### Crystals that contain tin: screening for a target density

This report follows a search among 13 crystals that contain tin. The target is a density of 11.970 g/cm³ within 0.300 g/cm³, and we calculate each candidate with LDA in VASP.

The following table gives the known mean atomic mass for each candidate.

| candidate | structure | mean atomic mass (u) |
|---|---|---|
| Si4Ge2SnC3 | R3m | 41.23 |
| Pt5SiSn | P4/mmm | 160.31 |
| SnGeSiC | P3m1 | 57.86 |
| Cu5Pd4Sn3 | P3m1 | 91.63 |
| Si3SnO8 | C2/m | 27.58 |
| Zr2TiSnPb4O12 | I4mm | 68.49 |
| Si2GeSnC2 | P3m1 | 45.26 |
| LuPd2Sn | Heusler | 126.63 |
| KScSn2O6 | Amm2 | 41.75 |
| MgSn | Pmmn | 71.51 |
| Sn3Se2S4 | P-1 | 71.37 |
| SnS | P4_2/mmc | 75.38 |
| Co3Cu3Sn2 | R3m | 75.61 |

For crystals that contain tin, earlier results show that the density mostly rises with the mean atomic mass, with a higher mean atomic mass giving a higher density. This steers the search. Our first calculation, for Si3SnO8, yields a density of 5.281 g/cm³. We are below the target and move to a higher mean atomic mass: Cu5Pd4Sn3, at 91.63 u, yields 10.576 g/cm³. The last value lies below the target, so the next candidate needs a higher mean atomic mass. We choose LuPd2Sn (126.63 u), which gives 11.894 g/cm³. This crystal meets the criterion, and the search closes.